Runs with PET-OMat-S in UPET 0.3.1 are used to find the biaxial strain in the (001) plane that brings the volume per atom of Al5Ru3Mo3 (Cm) to 14.720 Å³, within 0.030 Å³. Calculations are available only at -2.4, -1.2, 0, +1.2 and +2.4 %.

The first run, at 0 %, gives 14.912 Å³. -1.2 % comes next and gives 14.731 Å³. It was chosen because the value so far is too high and stretching a crystal usually gives it more volume. The result is within the tolerance, and no further run is needed.